# Finding the thickness of a film with (11-20) faces that gives AlBPN (P3m1) the wanted ionisation energy

For AlBPN (P3m1), I'm looking for the thickness of a film with (11-20) faces that gives an ionisation energy of 6.0 eV ± 0.1 eV, using HSE06@PBE in GPAW. Before these calculations, the structures had been relaxed with PBE. The runs are limited to the following settings: 4.8, 6.3, 7.9 and 9.5 Å.

Starting point 9.5 Å, result 5.5 eV. The value from the first run is too low, and that run used the end setting of the range. So the only settings worth trying are on the opposite side. With 7.9 Å the result is 5.7 eV. The value is closer but not there yet, so 4.8 Å is next. It gives 6.0 eV. Good enough. The search ends here, after three runs in total.